At which pressure does the volume per atom of AgCl (rock salt) come to 19.07 Å³, within 0.06 Å³? We answer this with calculations using PBEsol in ABINIT 10.8.3. The settings available for the runs were 0, 1, 2 and 4 GPa, and no others.

The first run, at 0 GPa, gives 20.21 Å³.

The value so far is too high. Since pressure lowers the volume per atom, the next setting should lie on the side that corrects this, so we try 1 GPa, which gives 19.87 Å³.

From the last two runs, a linear estimate gives about 3.4 GPa. We take the nearest available setting, 4 GPa, and obtain 19.03 Å³.

With this result inside the tolerance, we can stop the search.